Among 10 crystals of space group P6_3/mmc that contain oxygen, one with a band gap of 3.69 eV is wanted. Results within 0.10 eV count as a match. The band gap comes from HSEsol calculations in VASP, done for one candidate after another. The atomic positions and cells were relaxed with PBE beforehand.

The following table gives the mean atomic mass of each candidate, which is already known.

```
candidate  mean atomic mass (u)
SiO2                      20.03
GaInO3                    46.51
InCuO2                    52.59
LaAlO3                    42.78
InBiO2                    88.95
AlInO3                    37.96
NaBiO2                    65.99
ScInO3                    41.55
AgBiO2                    87.21
GaCuO2                    41.32
```

The choice of candidate follows earlier results. For crystals of space group P6_3/mmc that contain oxygen, the band gap mostly falls as the mean atomic mass rises. The search begins with NaBiO2. Its band gap is 1.15 eV. The last result is below the target. So I looked for a lower mean atomic mass. AlInO3 has a mean atomic mass of 37.96 u and gives 3.67 eV. The target of 3.69 eV is met within the tolerance. The search over crystals took two runs.